I want to know at which share of N replaced by As the mean nearest-neighbour distance of BN (zinc blende) comes to 1.839 Å, within 0.020 Å. To find out, I run GFN1-xTB calculations in tblite. I can only run the calculation at the following settings: 0, 25, 50, 75 and 100 %.

At 100 % the calculation gives 2.039 Å. Since I began at an extreme setting and the value was too high, every remaining candidate lies on one side of it. I therefore move to 50 % and obtain 1.789 Å. The target lies between the results at 50 % and 100 %, so I try 75 %, which lies between them. It gives 1.844 Å. The result is close enough to the target, so I end the search after three runs. Between the runs, an interpolation places exactly 1.839 Å at roughly 72.7 %.

The table below lists all the runs I have just described, in the order in which I made them.

```
share replaced (%)  mean nearest-neighbour distance (Å)
100                                               2.039
50                                                1.789
75                                                1.844
```